# Search among crystals that contain nitrogen for a target minimum direct gap

The question was which of 15 crystals that contain nitrogen had a minimum direct gap of 3.40 eV, within 0.10 eV. It was answered by r2SCAN calculations in GPAW, one candidate after another. Before these calculations, all structures were relaxed with PBEsol.

The mean atomic mass was available for all candidates before the search and is shown in the following table.

| candidate | structure | mean atomic mass (u) |
|---|---|---|
| Li4NF | I4_1/a | 10.13 |
| ScAlN2 | P-4m2 | 24.99 |
| Al5GaN6 | P3m1 | 24.06 |
| ZnSiN2 | R-3m | 30.37 |
| Si2GeN4 | R3m | 26.40 |
| GaIn2N3 | P-3m1 | 56.90 |
| YScGaN3 | Imm2 | 40.93 |
| Al2InN3 | I-4m2 | 35.13 |
| YIn2N3 | Immm | 60.09 |
| Al2InN3 | Cm | 35.13 |
| YGa2InN4 | P-42m | 49.90 |
| Al2GaP2N | Imm2 | 33.27 |
| Ga3AlN4 | P-43m | 36.52 |
| Al2GaBN4 | P3m1 | 23.82 |
| Al2PN | Cm | 24.74 |

For crystals that contain nitrogen, earlier results indicated that the minimum direct gap is mostly smaller where the mean atomic mass is higher. This was used to pick candidates.

The search started from Al5GaN6, which gave 4.17 eV. The result was above the target, and the next candidate was chosen with a higher mean atomic mass. This was Al2GaP2N (33.27 u), which gave 1.21 eV. A linear estimate from the last two results placed the target near a mean atomic mass of 26.46 u. The closest remaining candidate was Si2GeN4, at 26.40 u, which gave 3.20 eV. A straight line through the last two results put the target at a mean atomic mass of about 25.71 u. Of the crystals left, ScAlN2 came nearest (24.99 u), and it gave 3.39 eV. With this, the crystal matching 3.40 eV had been found, after four runs.